In this example, runs with PBE in GPAW 26.7.0 are made at different settings of share of Hf replaced by Ti until the band gap of ZrHf3O8 (I-42m) lies within 0.090 eV of 2.562 eV. Runs can be carried out at 0, 33.3, 66.7 and 100 %, and at no other setting.

The search starts at 33.3 %. The result there is 3.328 eV. This is too high. One run does not show which direction to take, so a second run is made at 100 %, giving 2.535 eV. The target is reached within the tolerance after two runs, and the search ends here. Interpolation between the calculated points puts exactly 2.562 eV near 97.7 %.